The question here concerns Sr3ZrTi2O9 (P4/mmm): for what biaxial strain in the (110) plane is its volume per atom equal to 13.15 Å³, within 0.03 Å³? I address it with r2SCAN, as implemented in VASP 6.6.1. The available data are limited to the settings -1, 0, +1 and +2 %.

The first run, at 0 %, gives 12.81 Å³. The search has so far produced a value that is too low. As stretching a crystal usually gives it more volume, the setting to try next is +2 %. Its result is 13.15 Å³. This meets the target of 13.15 Å³: at +2 %, the value is 13.15 Å³. The search took two runs.